Goal: find the shear strain between [001] and [110] that brings the maximum zone-centre phonon frequency without LO shift of Si (diamond) to 506.2 cm⁻¹, give or take 0.5 cm⁻¹. Method: PET-OMat-S, code: UPET. The setup allows runs at 0, +1.5, +3 and +4.5 % and at nothing in between.

Starting point: +3 %, which gives 513.0 cm⁻¹. We are above the target and do not yet know which way to move. So the next run is at 0 %, which gives 506.2 cm⁻¹. This is close enough. The answer is 0 %, with 506.2 cm⁻¹.